# Finding a crystal with a chosen volume per atom among crystals that contain tantalum

Our question: which of 9 crystals that contain tantalum has a volume per atom of 16.69 Å³, within 0.20 Å³? We calculate the volume per atom for one candidate at a time, with r2SCAN-L in VASP.

To guide the choice, we use the mean atomic mass. It is known for all candidates, as listed below.

| candidate | structure | mean atomic mass (u) |
|---|---|---|
| TaAlN | P4/nmm | 74 |
| Ta3Pd | Pm-3n | 162 |
| Ta2SiGe | Cmmm | 116 |
| TaGe | P2_13 | 127 |
| TaGe | rock salt | 127 |
| Ta3Ir | Pm-3n | 184 |
| Ta3Pt | Pm-3n | 184 |
| TaAg2Pt2 | Cm | 157 |
| Hf3TaC4 | Pm-3m | 96 |

For crystals that contain tantalum, past results show a trend. When the mean atomic mass is higher, the volume per atom is mostly larger as well. We let this guide the search.

First up: Ta3Pd. We get a volume per atom of 17.43 Å³.

Above the target, so the next candidate should have a lower mean atomic mass. TaGe (P2_13), at 127 u, gives 16.84 Å³.

This crystal meets the target, 16.69 Å³, and we stop after two runs.